Using PBE+D3(BJ) in the unnamed code, we calculate the mean nearest-neighbour distance of 12 crystals that contain rhenium one after the other until one reaches 2.486 Å within 0.005 Å.

We know the mean atomic mass of all candidates in advance, as the table below shows.

```
candidate         mean atomic mass (u)
Ta2Re2Te3S5 (Cm)                 106.5
ReMo3S8 (P-6m2)                   60.9
VReTe2S2 (P-6m2)                  92.7
ReWSe4 (Cm)                      114.3
ReMoS4 (C2/m)                     68.4
Re2WMo2S10 (Cm)                   71.3
ReWTeS3 (P3m1)                    99.0
ReTeS (P6_3mc)                   115.3
ReTeS (R3m)                      115.3
ReMoSe2S2 (P3m1)                  84.0
TiReW2S8 (Pmm2)                   71.5
TiReMo2S8 (Pmm2)                  56.9
```

The choice of candidates draws on earlier results for crystals that contain rhenium: within this group, a larger mean nearest-neighbour distance mostly accompanies a higher mean atomic mass.

We begin with ReMoSe2S2, which gives 2.437 Å. Too low a value calls for a higher mean atomic mass. With 106.5 u, Ta2Re2Te3S5 fits, and its calculation yields 2.486 Å. Ta2Re2Te3S5 reaches 2.486 Å within the tolerance, at 2.486 Å. This ends the search.